The aim here is to find the strain along [100] under uniaxial stress at which Sc2AlInN4 (C2/m) attains a volume per atom of 10.997 Å³, to within 0.008 Å³. The volume per atom is computed with PBEsol in SIESTA. It should be kept in mind that the calculations were restricted to 0, +0.8, +1.6 and +2.4 %.

Starting at 0 %, the result is 10.938 Å³. The current value is too low, and the physics offers a clear guide here: stretching a crystal usually gives it more volume. Following this, the search turns to +1.6 %, where the value is 11.048 Å³.

The last two runs, joined by a straight line, point to roughly +0.86 %. At +0.8 %, the closest setting available, the value is 10.993 Å³. That result is close enough to the target, so no further runs are needed. In total the search took three runs.

For reference, all of these runs are collected in the following table in the order they were made.

```
strain (%),volume per atom (Å³)
0,10.938
1.6,11.048
0.8,10.993
```